Search over biaxial strain in the (0001) plane for a chosen volume per atom of ZnTe (wurtzite)

Search over biaxial strain in the (0001) plane for ZnTe (wurtzite): the volume per atom should come to 28.2 Å³ within 0.1 Å³. Calculations: PBEsol, VASP. Calculations can be done at -1.2, 0, +1.2 and +2.4 % only.

Run 1 at 0 % yields 27.9 Å³. The value so far is too low. Since stretching a crystal usually gives it more volume, the next setting is +2.4 %, which gives 28.9 Å³.

Drawing a straight line through the last two results gives about +0.7 %. +1.2 % is the nearest setting and yields 28.4 Å³. No setting meets the tolerance. The target of 28.2 Å³ lies between the results for 0 % and +1.2 %, two neighbouring settings, but neither is close enough. The closer one is +1.2 %, at 28.4 Å³. A straight line between the two results reaches 28.2 Å³ at about +0.7 %.

Each run from the text above is listed below in the sequence in which it was done.

```
strain (%)  volume per atom (Å³)
0                           27.9
2.4                         28.9
1.2                         28.4
```